This search looks for the pressure that gives Al3GaIn2N6 (P3m1) a lattice parameter a of 3.2457 Å, to within 0.0030 Å. Each run is a PBE calculation in the unnamed plane-wave code. Runs can be made at 0, 2.5, 5 and 10 GPa only.

A first calculation at 0 GPa yields 3.2815 Å. The result so far was too high. Since pressure usually shortens the lattice parameters, the next run used 2.5 GPa. It gave 3.2640 Å.

A straight line through the last two runs reaches the target at about 5.1 GPa. The nearest available setting is 5 GPa. It gives 3.2475 Å. The target is reached at 5 GPa, with 3.2475 Å.